**Screening crystals of space group Cmmm for a target volume per atom**

Which of 10 crystals of space group Cmmm has a volume per atom of 25.41 Å³ (tolerance 0.60 Å³)? Candidates are evaluated sequentially with PBEsol in GPAW. For guidance, the already known mean atomic mass of the candidates is tabulated below.

```
candidate	mean atomic mass (u)
ZrHfSe4	97.60
Pb4TeSeS2	137.44
Ti3NbCo12	58.98
Ni3PtSi4	60.44
NbSbO4	46.44
Ta3WS8	81.93
Mg3ZnO4	25.29
HfSiO4	45.10
MnCu3	61.39
LiAg2Br3	77.07
```

The selection is guided by earlier results for crystals of space group Cmmm: in these, mean atomic mass and volume per atom mostly increase together.

The first candidate, Pb4TeSeS2, gives a volume per atom of 28.23 Å³.

Since the result is too high, the next candidate has a lower mean atomic mass. Ta3WS8, with 81.93 u, gives 19.29 Å³.

The last value lies below the target. Moving to a higher mean atomic mass, ZrHfSe4 (97.60 u) is calculated, and 25.59 Å³ is obtained.

With this result, the crystal matching the target of 25.41 Å³ is found.